Selecting a crystal by density from crystals that contain rhodium

Of 12 crystals that contain rhodium, one is sought whose density comes to 9.1 g/cm³, within 0.2 g/cm³. Each candidate is calculated in turn with MS2 in GPAW.

The table lists the known mean atomic mass of every candidate.

| candidate | mean atomic mass (u) |
|---|---|
| Al2RhRu (Heusler) | 64.49 |
| ScRhSe (half-Heusler) | 75.61 |
| Ga2RhRu (Heusler) | 85.86 |
| NbRhPb (half-Heusler) | 134.34 |
| ScRhS (half-Heusler) | 59.98 |
| Zr3Al3Cu2Rh (P-62m) | 64.96 |
| CuRh (P4/mmm) | 83.23 |
| NbRhSi (half-Heusler) | 74.63 |
| ScRhTe (half-Heusler) | 91.82 |
| NbRhGe (half-Heusler) | 89.48 |
| ZrRhAs (half-Heusler) | 89.69 |
| TaRh (P4/mmm) | 141.93 |

Among crystals that contain rhodium, a higher mean atomic mass has mostly gone with a higher density in earlier results, and the search uses this as a guide.

1. First comes TaRh. Its density is 15.3 g/cm³.
2. This is too high, so the next candidate has a lower mean atomic mass: CuRh, at 83.23 u. It gives 10.9 g/cm³.
3. Too high, so the search moves to a lower mean atomic mass. The choice is Zr3Al3Cu2Rh, with 64.96 u, which gives 6.5 g/cm³.
4. A straight line through the last two results puts the target at a mean atomic mass of about 75.76 u. Of the crystals left, ScRhSe comes nearest (75.61 u) and gives 6.8 g/cm³.

No untried candidate has a mean atomic mass between 75.61 u and 83.23 u, the range in which the results and the search rule place the wanted crystal. The search therefore stops without a find. Of the crystals computed, CuRh came closest, at 10.9 g/cm³.